Tuning the volume per atom of Co2Ni2PdPt (P3m1) by strain along [0001] under uniaxial stress

At which strain along [0001] under uniaxial stress does Co2Ni2PdPt (P3m1) have a volume per atom of 12.336 Å³, within 0.008 Å³? We answer this question with EAM calculations in LAMMPS. The calculations are possible at -1.6, -0.8, 0, +0.8 and +1.6 % and at no other setting.

The search starts at 0 %, where the result is 12.381 Å³.
The current value is too high, and stretching a crystal usually gives it more volume. The next setting is therefore -0.8 %. It returns 12.338 Å³.
This meets the target of 12.336 Å³ within the tolerance, and the search finishes after two runs.